At which pressure does the lattice parameter c of InSiPb (P6_3/mmc) reach 6.336 Å, within 0.004 Å? Calculations with r2SCAN in VASP 6.6.1 answer this. Calculations can be run at 0, 0.5, 1 and 1.5 GPa and at no other settings.

At 0 GPa, the first calculation gives 6.362 Å. It is known that pressure usually shortens the lattice parameters. As the value so far is too high, 0.5 GPa is chosen next and yields 6.336 Å. The tolerance is met, which completes the search after two runs.